We search for the share of Ta replaced by W that brings the mean nearest-neighbour distance of TaS2 (single layer) to 2.483 Å, allowing 0.003 Å, using SevenNet-l3i5 in SevenNet 0.13.0. Runs are possible only at 0, 25, 50, 75 and 100 %, so the answer is limited to these settings.

The search begins at 25 %, which gives 2.447 Å. The result falls short of the target. To find the direction, we run at 50 % and obtain 2.437 Å. The last step went the wrong way, so the next run is at 0 %, on the other side. It gives 2.483 Å. The result is close enough to 2.483 Å, and no further runs are needed.